In this section I look among 12 crystals that contain aluminium for one whose density is 4.526 g/cm³, to within 0.200 g/cm³. Each candidate was calculated in turn with PBEsol, using CP2K.

The candidates and their known mean atomic masses are as follows.

```json
[
  {"candidate": "LuAl2", "structure": "cubic Laves", "mean atomic mass (u)": 76.31},
  {"candidate": "HfAlTlAs2", "structure": "P-4m2", "mean atomic mass (u)": 111.94},
  {"candidate": "LaTiAl4", "structure": "P6/mmm", "mean atomic mass (u)": 49.12},
  {"candidate": "Al2Ir", "structure": "I4/mmm", "mean atomic mass (u)": 82.06},
  {"candidate": "InAlSb2", "structure": "R3m", "mean atomic mass (u)": 96.33},
  {"candidate": "Al4AsP3", "structure": "P-43m", "mean atomic mass (u)": 34.47},
  {"candidate": "AlSbAs2", "structure": "Pmn2_1", "mean atomic mass (u)": 74.65},
  {"candidate": "AlRuBi2O6", "structure": "R-3", "mean atomic mass (u)": 64.20},
  {"candidate": "Al2Ni", "structure": "Immm", "mean atomic mass (u)": 37.55},
  {"candidate": "VAlO4", "structure": "I-4m2", "mean atomic mass (u)": 23.65},
  {"candidate": "Sc2AlN3", "structure": "C2/m", "mean atomic mass (u)": 26.49},
  {"candidate": "LiAl2Pd", "structure": "Heusler", "mean atomic mass (u)": 41.83}
]
```

For crystals that contain aluminium, previous results indicate that the density is mostly higher when the mean atomic mass is higher. This tells me which candidate to take next. For Al2Ir, the first candidate, I obtain 9.570 g/cm³. As the value is too high, I went on to VAlO4, whose mean atomic mass of 23.65 u is lower. The calculation gives 3.851 g/cm³. The straight line through the previous two points meets the target at a mean atomic mass near 30.54 u. I chose Al4AsP3, at 34.47 u, as the nearest remaining candidate and found 2.682 g/cm³. With Al4AsP3 the value went the wrong way, against the expected tendency. Clearly the mean atomic mass does not settle the matter alone, and the search goes on. As the value is too low, I went on to AlRuBi2O6, whose mean atomic mass of 64.20 u is higher. The calculation gives 9.079 g/cm³. A linear estimate from the last two results places the target near a mean atomic mass of 43.04 u. The closest remaining candidate is LiAl2Pd (41.83 u), which gives 4.958 g/cm³. A straight line through the last two results puts the target at a mean atomic mass of about 39.48 u. Of the remaining candidates, Al2Ni comes nearest, at 37.55 u, and it gives 4.706 g/cm³. With 4.706 g/cm³, Al2Ni lies within the tolerance of the target, and the search ends after six runs.